### Finding the biaxial strain in the (001) plane that gives Sn2P (I4_1/amd) the density I want

The question is at which biaxial strain in the (001) plane the density of Sn2P (I4_1/amd) reaches 6.433 g/cm³, within 0.010 g/cm³, and PBEsol calculations in GPAW are used to find it. Runs are only possible at 0, +0.75, +1.5 and +2.25 %, so the answer has to come from one of those settings.

The search begins at 0 %, which gives 6.524 g/cm³. Because stretching a crystal usually lowers its density, a result that is too high points toward +0.75 %. Running that setting gives 6.460 g/cm³. Continuing in the same direction to +1.5 %, since the previous step did not go far enough, gives 6.401 g/cm³. The search ends without a match. Between +0.75 % and +1.5 %, two adjacent settings, the result passes through 6.433 g/cm³, but neither falls within the tolerance. The nearer of the two is +0.75 %, giving 6.460 g/cm³, and a linear estimate places the target near +1.09 %.

All of the runs mentioned so far are collected below, in the order in which they were made.

\begin{tabular}{lr}
\hline
strain (\%) & density (g/cm³) \\
\hline
0 & 6.524 \\
0.75 & 6.460 \\
1.5 & 6.401 \\
\hline
\end{tabular}